**Finding a crystal with a target density among crystals of space group I-4m2**

We look for a density of 9.938 g/cm³, within 0.200 g/cm³, among 10 crystals of space group I-4m2, calculating one candidate at a time with PBEsol in VASP. This table lists the known mean atomic mass of each candidate.

| candidate | mean atomic mass (u) |
|---|---|
| Ga2AgAsS2 | 64.39 |
| WMoN | 97.93 |
| Zn2CdSeS2 | 64.38 |
| SnBi2Te4 | 149.58 |
| Mg2BiSbN4 | 54.42 |
| TiSiO4 | 23.32 |
| NiCu2Ag | 73.41 |
| ZrSeO | 62.06 |
| Al2In3P5 | 55.33 |
| AlSb2As2N | 72.39 |

In earlier results for crystals of space group I-4m2, the density mostly rises with the mean atomic mass, so a higher mean atomic mass points to a higher density. This guides our choice. Starting with ZrSeO, we get a density of 5.199 g/cm³. Since the value is too low, the next candidate has a higher mean atomic mass: WMoN with 97.93 u, giving 13.709 g/cm³. The last two results give a linear estimate of about 82.04 u for the mean atomic mass. Of the remaining crystals, NiCu2Ag, at 73.41 u, is nearest, and it gives 9.825 g/cm³. This is the crystal we were looking for.